## GaAlAs2 (P-4m2): the biaxial strain in the (110) plane required for a specified mean nearest-neighbour distance

Calculations with SevenNet-0+D3(BJ) in SevenNet were used to establish the biaxial strain in the (110) plane at which GaAlAs2 (P-4m2) attained a mean nearest-neighbour distance of 2.441 Å, with a tolerance of 0.002 Å. The grid of settings comprised -3, -1.5, 0, +1.5 and +3 % only.

Starting at 0 %, we obtained 2.453 Å. The result was too high. It is known that stretching a crystal usually moves its atoms apart. The search therefore moved to -3 %, and this run gave 2.432 Å. According to a linear estimate based on the last two runs, the target lay at about -1.7 %. The next run was therefore made at -1.5 %, giving 2.442 Å. With 2.442 Å at -1.5 %, the target was reached after three runs.

The following table summarizes every run carried out for this section, in chronological order.

```
strain (%)  mean nearest-neighbour distance (Å)
0                                         2.453
-3                                        2.432
-1.5                                      2.442
```